Question for this entry: which of the 10 crystals that contain nickel reaches a maximum zone-centre phonon frequency without LO shift of 190.8 cm⁻¹ (within 3.0 cm⁻¹)? Each candidate gets its own MACE-MPA-0 calculation in MACE 0.3.16. I collected the mean nearest-neighbour distance of the candidates from earlier calculations:

```
candidate              mean nearest-neighbour distance (Å)
FeNiAu2 (P4/mmm)                                      2.74
Ni2Pt2Si3Ge (Pm)                                      2.39
GaCoNiCu (F-43m)                                      2.48
Co2Ni2Cu (R-3m)                                       2.47
NiAg2Ru (R3m)                                         2.63
Fe3Co2Ni7 (Amm2)                                      2.50
ScMnIn2Ni4 (R-3m)                                     2.61
ThNi2 (P6/mmm)                                        2.59
NiSnSb (half-Heusler)                                 2.77
Ni3Cu3Sn2 (R3m)                                       2.57
```

Earlier results for crystals that contain nickel show that those with a larger mean nearest-neighbour distance mostly have a lower maximum zone-centre phonon frequency without LO shift. I use this to choose the next candidate. The first candidate is ThNi2, and its maximum zone-centre phonon frequency without LO shift comes out as 194.9 cm⁻¹. Above target. Next candidate: ScMnIn2Ni4, mean nearest-neighbour distance 2.61 Å, which is larger. It gives 214.9 cm⁻¹. The result for ScMnIn2Ni4 moved away from the target, against the rule of thumb, so the mean nearest-neighbour distance is not all that counts. To bring the value down I chose NiAg2Ru, whose mean nearest-neighbour distance of 2.63 Å is larger. Its result is 213.4 cm⁻¹. Too high. I moved to FeNiAu2, whose mean nearest-neighbour distance is larger (2.74 Å), and got 192.2 cm⁻¹. Close enough to 190.8 cm⁻¹. This is the one.